Which of 13 crystals of four elements has a minimum direct gap of 4.86 eV within 0.20 eV? Candidates are calculated one at a time with r2SCAN0 in the unnamed plane-wave code. Structures: relaxed in advance with PBE, not with the method used for these values. For guidance, the already known mean atomic mass of the candidates is tabulated below.

\begin{tabular}{lrr}
\hline
candidate & structure & mean atomic mass (u) \\
\hline
ZnPbTeSe & R3m & 119.79 \\
NaTi2BiO6 & R3 & 42.37 \\
Ga4SbAsP2 & R3m & 67.19 \\
NaTi2BiO6 & C2/m & 42.37 \\
TiSiN2O & P2\_1 & 23.99 \\
SiGeN2O & P2\_1 & 28.95 \\
Zn3CdHgSe5 & Imm2 & 90.40 \\
Ba4Zr5PbO15 & Cmmm & 58.10 \\
Pb4TeSeS2 & R3m & 137.44 \\
NaTi2BiO6 & P4mm & 42.37 \\
ZnHgTeSe & R3m & 118.14 \\
Ba4SrZr5O15 & Cmmm & 53.32 \\
ZrSiN2O & P2\_1 & 32.66 \\
\hline
\end{tabular}

Within crystals of four elements, earlier results link a higher mean atomic mass to a smaller minimum direct gap in most cases. The selection relies on this. Ga4SbAsP2 is calculated first. Its minimum direct gap is 1.01 eV. The result is below the target, so the next candidate has a lower mean atomic mass: TiSiN2O, at 23.99 u. It gives 4.78 eV. This crystal is the one sought. The search is complete.